Volume per atom of ZrNb5N6 (R32) as a function of pressure

The target is a volume per atom of 10.631 Å³ for ZrNb5N6 (R32), with a tolerance of 0.009 Å³. The setting varied is pressure, and each point is calculated with PBEsol in VASP. The accessible settings are limited to 0, 1.5, 3 and 6 GPa.

Starting from 1.5 GPa gives 10.578 Å³. The value so far is too low. Since pressure lowers the volume per atom, the next run uses 0 GPa, which gives 10.626 Å³. The tolerance is met, and the search concludes.